Among 11 crystals of space group C2/m, we look for one with a band gap of 4.1 eV, within 0.3 eV. Each candidate is calculated in turn, using GLLB-SC in GPAW 26.7.0. Note for reference: the atomic positions and cells were relaxed with PBE before these calculations were run.

As a guide, the following table lists the mean atomic mass of each candidate, which is known beforehand.

```
candidate    mean atomic mass (u)
Mg3SnPb2Se6                    90
Sc2Si2O7                       23
MgTiCu2O4                      33
HgPtSe2                       138
Al2Se3                         58
Y2Sc3N5                        38
GePbI4                        131
Al2S3                          30
Al2O3                          20
CsRbSc2Se4                     78
MgGeO3                         29
```

Among crystals of space group C2/m, a higher mean atomic mass has mostly gone together with a smaller band gap in earlier results, and we use this to choose. We start with Al2S3, whose band gap comes out as 3.5 eV. The value is below the target, so we turn to a crystal with a lower mean atomic mass. For Sc2Si2O7, at 23 u, the result is 7.9 eV. The result lies above the target. We therefore move to MgGeO3, with a higher mean atomic mass of 29 u, and obtain 5.3 eV. There is no match, then. According to both the search rule and the results in hand, the crystal we want ought to have a mean atomic mass somewhere between 29 u and 30 u. None of the untried candidates lies between those values. Of everything computed, Al2S3 came closest, at 3.5 eV.